Which of 14 crystals that contain titanium has an effective electron mass of 0.60 mₑ, within 0.10 mₑ? We calculate the effective electron mass candidate by candidate with PBE in CP2K 2026.2. We take the band gap of each candidate from earlier calculations and collect it in the table below.

| candidate | structure | band gap (eV) |
|---|---|---|
| Ti2SnPb3O9 | Cm | 2.134 |
| BaSrTiSnO6 | F-43m | 2.538 |
| Ti3GeO8 | C2/m | 1.323 |
| BaTiH2Se2 | Pmm2 | 0.659 |
| SrCaTi2O6 | Amm2 | 2.123 |
| SrHfTiPbO6 | Pmmm | 2.158 |
| ZrTiSn2O8 | I-4 | 2.093 |
| Ba2ZrHf2TiPb2O12 | Fmmm | 2.685 |
| Ca2TiPbO6 | P4/mmm | 0.441 |
| Hf3TiO8 | P-43m | 3.347 |
| Hf3TiO8 | I-42m | 3.341 |
| Zr2HfTiO8 | I-42m | 3.347 |
| Ba2SrCaTi4O12 | I4/mmm | 1.713 |
| HfTiZn2Cu4Se8 | C2 | 0.735 |

For crystals that contain titanium, earlier results link a larger band gap with a larger effective electron mass in most cases. The next choice relies on this.

We start with Ba2ZrHf2TiPb2O12. The calculation gives 0.87 mₑ. The result lies above the target. We move to a smaller band gap and choose SrHfTiPbO6 (2.158 eV), which yields 0.78 mₑ. A straight line through the last two results puts the target at a band gap of about 1.104 eV. Among the remaining candidates Ti3GeO8 comes nearest (1.323 eV), and it gives 0.76 mₑ. To lower the result, we pick HfTiZn2Cu4Se8, whose band gap is smaller at 0.735 eV. The calculation gives 0.80 mₑ. The rule of thumb fails for HfTiZn2Cu4Se8, so more than the band gap matters here. We go on with the search. Since the result is too high, we go to a smaller band gap: Ca2TiPbO6, at 0.441 eV, gives 0.18 mₑ. From a linear estimate through the last two points, the target lies at a band gap of about 0.640 eV. BaTiH2Se2, at 0.659 eV, comes closest and returns 0.67 mₑ. With its value inside the tolerance around the target of 0.60 mₑ, this crystal completes the search after six runs.